For AlBN2 (P-6m2), the pressure is varied until the mean nearest-neighbour distance comes within 0.0007 Å of 1.6513 Å, with each setting calculated in VASP 6.6.1 at the PBE+D3(BJ) level. Only the settings 0, 2, 4 and 8 GPa are available for runs.

The initial setting is 0 GPa, for which the calculation gives 1.6560 Å. The value obtained so far is too high. Since pressure usually brings the atoms closer together, the next run is made with 2 GPa, which gives 1.6517 Å. This is within the tolerance around the target of 1.6513 Å, and the search is ended after two runs.